## Minimum direct gap of Ta2O5 (Pbam) as a function of biaxial strain in the (010) plane

At which biaxial strain in the (010) plane does the minimum direct gap of Ta2O5 (Pbam) reach 2.838 eV, within 0.008 eV? We answer this with LDA calculations in VASP. The accessible settings are restricted to -1.2, 0, +1.2 and +2.4 %.

The run at -1.2 % returns 3.000 eV.

The opening run at an extreme setting came out too high, which leaves settings on one side only. At +1.2 %, the value is 2.874 eV.

A linear estimate from the last two runs points to about +1.9 %. We run the nearest setting, +2.4 %, and obtain 2.833 eV.

The result lies within tolerance, so the search stops after three runs.